Crystals that contain aluminium screened for maximum zone-centre phonon frequency without LO shift

The task is to find, among 9 crystals that contain aluminium, one with a maximum zone-centre phonon frequency without LO shift of 388 cm⁻¹, within 20 cm⁻¹. Candidates are calculated one by one with PET-OMat-S in UPET.

The mean atomic mass is known for every candidate. It is given below:

```
candidate,structure,mean atomic mass (u)
Al3CuRu2,P4/mmm,57.8
Hf3Ti3Al6C10,P-3m1,43.7
Al8Ge3C3,C2/m,33.6
Al4In3As4P3,R3m,60.4
Al6Ni2PtRh3,P4mm,65.3
Nb3Al4C6,R-3m,35.3
AlCoCuPt,P4mm,86.1
Al2GaInSb4,Cm,90.7
La2AlCoO6,P4/mmm,46.0
```

We rely on a trend seen in crystals that contain aluminium. There, the maximum zone-centre phonon frequency without LO shift is mostly lower when the mean atomic mass is higher. The trend applies only to crystals that contain aluminium.

AlCoCuPt is calculated first and gives 304 cm⁻¹. The value falls short. A lower mean atomic mass should help, so Al6Ni2PtRh3 (65.3 u) is next. It gives 382 cm⁻¹. Its result meets the target of 388 cm⁻¹. This crystal is the answer.